We search for the strain along [001] under uniaxial stress that brings the minimum direct gap of GeO2 (rutile) to 1.393 eV, allowing 0.030 eV, using revPBE in GPAW. Structures used here come from earlier relaxations with PBE. The setting can take the values -4.5, -3, -1.5 and 0 %, and runs at intermediate settings are not possible.

We start at -4.5 % and obtain 1.956 eV. Run one was made at the edge of the available settings. Its value was too high, which leaves settings on one side only. Setting -3 % comes next and gives 1.770 eV. Drawing a straight line through the last two points gives about 0.0 %. The nearest setting we can use, 0 %, yields 1.407 eV. This is within the tolerance, so the search stops here.